SiGe2Sn (I-42d): the biaxial strain in the (001) plane required for a given density

Calculations with PBEsol in VASP were used to find the biaxial strain in the (001) plane at which SiGe2Sn (I-42d) has a density of 5.13 g/cm³, within 0.02 g/cm³. Runs can only be carried out at the following settings: -3, -1.5, 0, +1.5 and +3 %.

The first run, at 0 %, gave 4.95 g/cm³.

Because the result so far was too low and stretching a crystal usually lowers its density, -1.5 % was chosen next. It gave 5.04 g/cm³.

The last two runs, joined by a straight line, reach the target at about -3.0 %. The run at -3 %, the nearest available setting, gave 5.13 g/cm³.

With this result the target of 5.13 g/cm³ is reached within the tolerance, and the search was ended after three runs.

A complete list of the runs is given below, in chronological order.

| strain (%) | density (g/cm³) |
|---|---|
| 0 | 4.95 |
| -1.5 | 5.04 |
| -3 | 5.13 |